This report tracks a search: we vary the strain along [010] under uniaxial stress for ZrSi2N4 (Pm) until its band gap reaches 2.24 eV within 0.02 eV, calculating with r2SCAN in the unnamed code. We relax the crystal structures with PBE before these calculations. At present the workflow accepts just the settings -3.6, -2.4, -1.2 and 0 %.

We begin with a run at 0 %, which gives 2.48 eV. At the outermost setting the first run gives a value that is too high. The remaining candidates all lie on one side, and the next run, with -2.4 %, gives 2.23 eV. That meets the tolerance, and the search for 2.24 eV ends here. By interpolation, the setting for exactly 2.24 eV is about -2.30 %.